## Finding the biaxial strain in the (001) plane at which HfN (rock salt) has a desired Fermi velocity

The aim was to find the biaxial strain in the (001) plane at which HfN (rock salt) attained a Fermi velocity of 10.89 ×10⁵ m/s within 0.02 ×10⁵ m/s. Calculations were performed with WC in FLEUR. The calculations were carried out on structures relaxed with LDA. Only the settings 0, +0.5, +1 and +1.5 % were available for the calculations.

The first run, at 0 %, gave 11.19 ×10⁵ m/s. With the first result too high at an end of the available range, all remaining candidates lay on a single side. +1 % was tried next and gave 10.98 ×10⁵ m/s.

A linear estimate from the last two runs placed the target near +1.43 %. The run at +1.5 %, the closest available setting, yielded 10.88 ×10⁵ m/s. At +1.5 %, the 10.88 ×10⁵ m/s obtained met the target. The search required three runs.